We want to find, among 11 crystals of space group R-3m, one with a density of 4.95 g/cm³ give or take 0.30 g/cm³. Each candidate is calculated in turn using MACE with MACE-MPA-0. The following table gives the mean atomic mass of each candidate, known before the search starts.

```
candidate   mean atomic mass (u)
Hf4NbN5                       88
Na4HgP2                       51
CdPbS2                        96
Re3O4                         89
LiNbN2                        32
Zn4CdCoAu2                   103
NaLi3Nb4N8                    33
Zr2V3Fe                       65
ZnPbS2                        84
Sc3GaCu2O8                    33
Zr2CN                         52
```

Earlier results for crystals of space group R-3m show that those with a higher mean atomic mass mostly have a higher density. This guides which candidate to try next.

To begin, we calculate Re3O4 and obtain 14.15 g/cm³. We need to come down, so we try LiNbN2, whose mean atomic mass of 32 u is lower. The calculation gives 4.96 g/cm³. That matches 4.95 g/cm³ within the tolerance, so this crystal is the one, found after two runs.